This brief seeks the thickness of a film with (110) faces that brings the density of states near the Fermi level of NiCu (CsCl type) to 1.402 states/eV per atom within 0.005 states/eV per atom, using PBE in Quantum ESPRESSO 7.5. Only the following settings can be calculated: 4, 6, 8 and 10 Å.

A first run at 4 Å yields 1.559 states/eV per atom. An extreme setting was tried first and gave too high a value. The remaining options all lie on one side, so 6 Å comes next: 1.471 states/eV per atom. The last step helped but did not reach the target. The next run, at 10 Å, gives 1.388 states/eV per atom. With the target bracketed by 6 Å and 10 Å, the next run is at 8 Å, which gives 1.400 states/eV per atom. The result is close enough to the target, and no further runs are needed.